BP (zinc blende): setting the volume per atom by strain along [110] under uniaxial stress

For BP (zinc blende), the question is which strain along [110] under uniaxial stress gives a volume per atom of 11.43 Å³, to within 0.01 Å³. It is answered with PBEsol calculations in GPAW. Runs can be performed only at -1.5, -1, -0.5 and 0 %.

First run: 11.56 Å³ at 0 %. The value so far is too high. Since stretching a crystal usually gives it more volume, the next setting is -1 %, which gives 11.48 Å³. The straight line through the two most recent runs meets the target at about -1.63 %. At -1.5 %, the nearest setting, the result is 11.43 Å³. That is close enough to 11.43 Å³, and the search finishes here.